The aim of this part of the work was to locate the pressure for which the density of PdPtSiGe (Pm) equals 11.36 g/cm³ within a tolerance of 0.03 g/cm³. The calculations were carried out with PET-OMAD-S in UPET 0.3.1. Since runs are possible only at 0, 2.5, 5, 7.5 and 10 GPa, the answer is restricted to these values.

At 0 GPa, the initial run gives 10.87 g/cm³. It is known that pressure raises the density. As the current result was too low, this pointed to 2.5 GPa as the next setting, and the run there gave 11.04 g/cm³. Drawing a straight line through the last two points suggests that the target is reached at roughly 7.2 GPa. At the nearest available setting, 7.5 GPa, the calculation yields 11.34 g/cm³. This value lies within the tolerance, so the search was complete after three runs.

The runs described above are summarized in the following table in the sequence in which they were made.

| pressure (GPa) | density (g/cm³) |
|---|---|
| 0 | 10.87 |
| 2.5 | 11.04 |
| 7.5 | 11.34 |